## Setting the minimum direct gap of PbSe (rock salt) by varying the thickness of a film with (110) faces

We look for the thickness of a film with (110) faces that brings the minimum direct gap of PbSe (rock salt) to 1.71 eV, allowing a tolerance of 0.09 eV. The calculations use GLLB-SC in GPAW 26.7.0. The geometries used here come from an earlier relaxation with LDA. Since calculations could be done at 4.4, 8.7, 13.1 and 17.4 Å only, the question must be answered among these values.

At 17.4 Å, the starting point, the result is 1.36 eV. Starting from the end of the range gave a value that was too low. That leaves settings on one side only. With 13.1 Å the result is 1.67 eV. This is within the tolerance, so the search ends here.